We have 10 crystals of space group R32 and want the one whose minimum direct gap is 1.28 eV, give or take 0.10 eV. Each candidate is calculated separately with r2SCAN+rVV10 in VASP.

For each candidate, the formation energy is known from earlier work. The table lists them.

```json
[
  {"candidate": "Al6AsN5", "formation energy (eV/atom)": -0.8621},
  {"candidate": "B6AsN5", "formation energy (eV/atom)": -0.7877},
  {"candidate": "BaSc2B2O7", "formation energy (eV/atom)": -3.2076},
  {"candidate": "B3PN2", "formation energy (eV/atom)": -0.7275},
  {"candidate": "B3SbN2", "formation energy (eV/atom)": -0.4088},
  {"candidate": "SrSc2B2O7", "formation energy (eV/atom)": -3.2088},
  {"candidate": "Sc5BN6", "formation energy (eV/atom)": -1.7670},
  {"candidate": "Sc2PbB2O7", "formation energy (eV/atom)": -2.8274},
  {"candidate": "B3AsN2", "formation energy (eV/atom)": -0.6041},
  {"candidate": "Ga6AsN5", "formation energy (eV/atom)": -0.1283}
]
```

For crystals of space group R32, previous results suggest that the formation energy and the minimum direct gap tend to move in opposite directions. So a candidate with a higher formation energy is likely to have a smaller minimum direct gap.

For BaSc2B2O7, the first one tried, the minimum direct gap is 4.46 eV.

To bring the value down, the next candidate needs a higher formation energy. That is B6AsN5, with -0.7877 eV/atom, which gives 2.07 eV.

We are above the target, so I chose Ga6AsN5, which has a higher formation energy (-0.1283 eV/atom). The calculation gives 0.33 eV.

A straight line through the last two results puts the target at a formation energy of about -0.4883 eV/atom. Of the remaining candidates, B3SbN2 comes nearest (-0.4088 eV/atom), and it gives 1.29 eV.

So this crystal is the one, found after four runs.